Screening point defects in crystals that contain nitrogen for a target change in volume per atom

We search 10 point defects in crystals that contain nitrogen for a change in volume per atom of 2.3 %. The tolerance is 0.5 %. Candidates are calculated one after the other with WC in GPAW 26.7.0. The table lists the distance to the site's neighbours of each candidate, taken from earlier calculations.

```
candidate  crystal structure                      defect  mean distance to neighbours (Å)
Ti2CN                   R-3m                       25% O                             2.18
Ta2NbN3                P-62c                       25% V                             2.11
Ga3InN4                 P3m1                     6.25% O                             2.06
KLiSnN2                P-4m2                      25% In                             2.16
Ti2AlN              P6_3/mmc                      25% Pb                             3.07
GaAl3N4                 P3m1  Ge-doped, cell of 32 atoms                             1.95
HfTiN2                P4/mmm                       25% P                             2.35
GaN              zinc blende  Sn-doped, cell of 32 atoms                             2.08
TiTa3W2N6               P3m1                     16.7% P                             2.44
TiNbN2                  Pmm2                       25% C                             2.20
```

Earlier results for point defects in crystals that contain nitrogen show that a larger distance to the site's neighbours mostly goes with a larger change in volume per atom. This guides the choice. A first calculation, for HfTiN2 with 25% P, gives 13.7 %. Too high, so a crystal with a smaller distance to the site's neighbours is tried: Ga3InN4 with 6.25% O, at 2.06 Å, which gives 0.9 %. The last two results suggest, by a linear estimate, a distance to the site's neighbours of about 2.09 Å. Sn-doped GaN is closest among those left, at 2.08 Å. It yields 2.5 %. This is the crystal sought. In total, three runs were made.